## The longitudinal speed of sound of crystals of space group I-4m2 that contain phosphorus: locating a crystal with a wanted value

Among 10 crystals of space group I-4m2 that contain phosphorus, the one with a longitudinal speed of sound of 5.43 km/s is to be found, to within 0.10 km/s. The candidates are calculated one at a time in GPAW 26.7.0 with PBE. Before the search is started, the known values of mean nearest-neighbour distance for the candidates are listed, taken from earlier calculations.

| candidate | mean nearest-neighbour distance (Å) |
|---|---|
| Al3AsP2 | 2.409 |
| Ga3SbP2 | 2.468 |
| LuYP2O8 | 1.688 |
| Al2TlP3 | 2.431 |
| In3AsP2 | 2.597 |
| YScP2O8 | 1.680 |
| Y2AsPO8 | 1.755 |
| In2BP3 | 2.328 |
| In3Sb2P | 2.739 |
| Al2GaAsP2 | 2.410 |

Earlier results for crystals of space group I-4m2 that contain phosphorus show that those with a larger mean nearest-neighbour distance mostly have a lower longitudinal speed of sound. This is used to guide the choice of the next candidate.

A value of 5.11 km/s is obtained for Ga3SbP2, the first candidate.

The result lies below the target. For this reason In2BP3 is taken next, as its mean nearest-neighbour distance is smaller (2.328 Å). A value of 5.45 km/s is obtained.

This result lies within the tolerance, and the search among the crystals is stopped here after two runs.